The target was a maximum zone-centre phonon frequency without LO shift of 309.5 cm⁻¹, within 6.0 cm⁻¹, among 12 crystals that contain arsenic. Calculations used PBE+D3(BJ) in GPAW, one candidate at a time.

Earlier calculations had already given the volume per atom for every candidate. These values are shown in the table.

| candidate | structure | volume per atom (Å³) |
|---|---|---|
| Cd2AsI | P3m1 | 33.02 |
| Ca2ZnAs2 | I4/mmm | 27.28 |
| MgZnAsCl | P3m1 | 23.99 |
| Al3InSb2As2 | P-4m2 | 27.15 |
| Ga2AsP | P3m1 | 21.86 |
| Cd2AsI | R3m | 32.80 |
| InAs | wurtzite | 28.41 |
| Cd2AsBr | R3m | 30.66 |
| CaZnAsI | P3m1 | 31.33 |
| ZnCdAsBr | R3m | 28.49 |
| CuAsPCl | P3m1 | 18.25 |
| Zn2AsI | R3m | 26.86 |

The search drew on earlier results for crystals that contain arsenic, in which a larger volume per atom mostly coincided with a lower maximum zone-centre phonon frequency without LO shift. First, InAs was calculated. Its maximum zone-centre phonon frequency without LO shift came out as 212.9 cm⁻¹. Too low. A smaller volume per atom was sought, and Ga2AsP, at 21.86 Å³, gave 358.5 cm⁻¹. From the last two points, a straight line gave about 24.06 Å³ for the volume per atom at the target. MgZnAsCl, with 23.99 Å³, was nearest among those left and gave 305.9 cm⁻¹. The result for MgZnAsCl, 305.9 cm⁻¹, met the target of 309.5 cm⁻¹. The search ended after three runs.